We had 12 crystals of space group R3m and wanted one with an elastic constant C13 of 114 GPa, give or take 3 GPa. Each candidate took its own PET-MAD-S 1.6 calculation in UPET, one after the other. From earlier calculations we already had the volume per atom of each candidate, listed below.

```
candidate     volume per atom (Å³)
ZnSiSbP                     23.317
AlAuN2                      12.460
AlGa2InSb4                  30.572
GeSn2C                      21.894
Cd5Te2Se2S                  30.516
Al2In3Sb3As2                29.925
Mg4CdSe2S3                  24.661
AlBSbN                      15.078
InB4N5                       7.458
Si9Sn                       21.452
CdHg4S5                     25.999
GaInSbN                     21.681
```

We relied on a trend from earlier results for crystals of space group R3m: a larger volume per atom mostly came with a lower elastic constant C13. The search began with ZnSiSbP, at 37 GPa. To bring the value up, the next pick had a smaller volume per atom. It was InB4N5, whose volume per atom was 7.458 Å³, and the result was 113 GPa. So this was the crystal we had been looking for.